The question here is at which biaxial strain in the (001) plane the mean nearest-neighbour distance of ZnCd2HgS4 (Pm) reaches 2.4350 Å, within 0.0020 Å. Calculations with r2SCAN in VASP are used to answer it. Within this work, runs are possible at -3, -1.5, 0, +1.5 and +3 % and at no other settings.

At +3 %, the first run yields 2.4671 Å.
It is known that stretching a crystal usually moves its atoms apart. With the present value too high, the next run therefore uses +1.5 %, which yields 2.4562 Å.
Linear estimation from the last two runs gives about -1.4 %. Of the available settings, -1.5 % lies nearest, and it yields 2.4343 Å.
Reaching 2.4343 Å at -1.5 %, the run meets the target of 2.4350 Å. The search took three runs.